Among 12 crystals that contain fluorine, a crystal is sought whose effective electron mass is 0.178 mₑ, within 0.030 mₑ. Each candidate is calculated in turn with r2SCAN, using the unnamed code. From earlier calculations, the candidates have the following values of minimum direct gap.

| candidate | structure | minimum direct gap (eV) |
|---|---|---|
| Sn2Pb2N3F3 | Pmmm | 0.363 |
| RbSbF6 | R-3 | 6.283 |
| RbAsF6 | R-3 | 6.646 |
| BaCdBiF | P4/nmm | 0.486 |
| CsPbF3 | cubic perovskite | 3.182 |
| Al2GeO4F2 | Pnma | 5.230 |
| BaSrCu2S2F2 | P4mm | 2.021 |
| AuBiF4 | Cmmm | 0.831 |
| MgCdH3F | Amm2 | 2.915 |
| GaInF6 | R-3 | 5.595 |
| BaF2 | Pnma | 7.748 |
| CaCdPF | P4/nmm | 1.636 |

Earlier results for crystals that contain fluorine show that those with a larger minimum direct gap mostly have a larger effective electron mass. This guides the choice of candidates. The search begins with GaInF6. Its effective electron mass is calculated as 0.509 mₑ. The result exceeds the target, so the search turns to a smaller minimum direct gap. With BaSrCu2S2F2, whose minimum direct gap is 2.021 eV, the value is 0.517 mₑ. The result for BaSrCu2S2F2 does not follow the rule of thumb and lies further from the target. Factors other than the minimum direct gap must matter, so the search is continued. Since the result is too high, BaCdBiF is chosen next for its smaller minimum direct gap of 0.486 eV. The result is 0.183 mₑ. This lies within the tolerance of the target, and the crystal is the one looked for. The search ends after three runs.